The task is to find a crystal with a band gap of 0.5 eV, within 0.1 eV, among 8 crystals that contain selenium. Calculations run one by one with PBE in FLEUR. The input structures had been relaxed with r2SCAN+D3(BJ) first. Already available for all candidates: the mean atomic mass.

| candidate | structure | mean atomic mass (u) |
|---|---|---|
| Bi2TeSe2 | R-3m | 140.7 |
| BiSbTeSe2 | R3m | 123.3 |
| In2Se3 | R-3m | 93.3 |
| ZrSnSe4 | P-3m1 | 87.6 |
| WSeS | P-3m1 | 98.3 |
| NbW3SeS7 | P3m1 | 79.0 |
| ZrSnSe2S2 | Cm | 72.0 |
| MoTeSe | P-3m1 | 100.8 |

Guide for this search: among crystals that contain selenium, those with a higher mean atomic mass mostly have a larger band gap. This comes from earlier results. Candidate 1 is Bi2TeSe2. The calculated band gap is 0.7 eV. The result is above the target. BiSbTeSe2 has a lower mean atomic mass (123.3 u) and is tried next. It gives 0.6 eV. This is the crystal the search was for. The search ends.